Which of 11 crystals that contain zinc has a band gap of 0.392 eV, within 0.090 eV? We answer this one candidate at a time. Each calculation uses PBEsol in SIESTA. All structures had been relaxed with PBE before this step. Below, each candidate appears with its known mean atomic mass.

| candidate | structure | mean atomic mass (u) |
|---|---|---|
| MgZnO2 | R3m | 30.42 |
| Zn3Sn2PbAs5P | I2_12_12_1 | 87.20 |
| Zn4GaInO7 | P6_3/mmc | 42.93 |
| Zn2SeS | R-3m | 60.45 |
| MgZnO2 | Pmc2_1 | 30.42 |
| ZnCdTe2 | Pmm2 | 108.25 |
| Zn8AgAu7 | Pm-3m | 125.61 |
| MnZn4S5 | P3m1 | 47.68 |
| ScZnInO4 | R3m | 41.31 |
| Sc3Zn2GaO8 | R-3m | 33.10 |
| Mg2Zn2Ge3SnO12 | R3 | 35.40 |

The choice rests on earlier results for crystals that contain zinc. There, a higher mean atomic mass mostly comes with a smaller band gap.

We start with Zn2SeS. The result is 0.000 eV. The value falls short of the target. We pick a lower mean atomic mass. Zn4GaInO7 has 42.93 u and yields 1.015 eV. The linear estimate from the last two results is a mean atomic mass of about 53.68 u. The closest remaining candidate is MnZn4S5, with 47.68 u. Its result is 0.411 eV. This crystal fits. The search is complete after three runs.